For SnS2 (single layer), the aim is to find the biaxial strain in its plane at which the electron affinity comes to 5.24 eV, within 0.01 eV, using TPSS calculations in VASP 6.6.1. Within this work, runs are possible at 0, +1, +2 and +4 % and at no other settings.

A first run is made at 0 % and gives 5.19 eV. Because the opening run already used the outermost setting and came out too low, the search could move in one direction only. The next run used +2 %, with the result 5.29 eV. Linear estimation from the last two runs gives about +1.0 %. Of the available settings, +1 % lies nearest, and it yields 5.24 eV. This is within the tolerance, so the search ends here.